Crystals of space group Imm2 that contain nitrogen: screening by shear modulus

Target: a shear modulus of 29.17 GPa (within 5.00 GPa) among 10 crystals of space group Imm2 that contain nitrogen. Candidates are calculated one at a time with PET-OMat-S using UPET 0.3.1. Earlier calculations provide the formation energy for all candidates, as shown here.

```
candidate,formation energy (eV/atom)
Ga5P4N,-0.34
ZrHf2Ti2N5,-1.78
GaInBN3,-0.14
Hf3Nb2C2N3,-1.23
In7As2P3N2,-0.04
Ta5MoC3N3,-0.67
Hf3MoN4,-1.39
B7As2P3N2,-0.10
Bi3N5,1.27
GaIn2SbN2,0.07
```

Among crystals of space group Imm2 that contain nitrogen, a higher formation energy has mostly gone with a lower shear modulus in earlier results. The choice of the next candidate relies on this, within crystals of space group Imm2 that contain nitrogen only.

Ga5P4N comes first and gives 54.92 GPa. The next candidate, GaIn2SbN2, has a higher formation energy of 0.07 eV/atom and gives 35.00 GPa. Too high: the search moves to a higher formation energy, choosing Bi3N5 (1.27 eV/atom). The result is 27.37 GPa. This crystal is the one sought, and the search ends after three runs.